The task is to find the thickness of a film with (100) faces at which the band gap of SnO2 (P4_2/mnm) reaches 1.80 eV, within 0.02 eV. We answer this with PBEsol calculations in VASP. Only the settings 4.8, 7.2, 9.5 and 11.9 Å can be used for runs.

At 7.2 Å, the first calculation gives 1.61 eV. That falls short of the target. To learn which way to move, we run a second calculation at 11.9 Å and obtain 1.44 eV. The result moved away from the target. A run on the other side, at 4.8 Å, gives 1.81 eV. This meets the target within the tolerance, and the search is complete after three runs.